We want to find the pressure at which TaC (rock salt) has a lattice parameter a of 4.382 Å, within 0.002 Å. The runs are done with LDA, using SIESTA. It is worth stating the constraint explicitly: the only settings available for runs are 0, 2, 4, 6 and 8 GPa.

Starting at 2 GPa, we find 4.403 Å. The value so far is too high. Since pressure usually shortens the lattice parameters, the next setting should lie on the side this indicates, and so we take 6 GPa, which gives 4.388 Å. Treating the last two runs as lying on a straight line, the target falls at about 7.6 GPa. At 8 GPa, the nearest available setting, we find 4.381 Å. That meets the tolerance, and we can stop after three runs.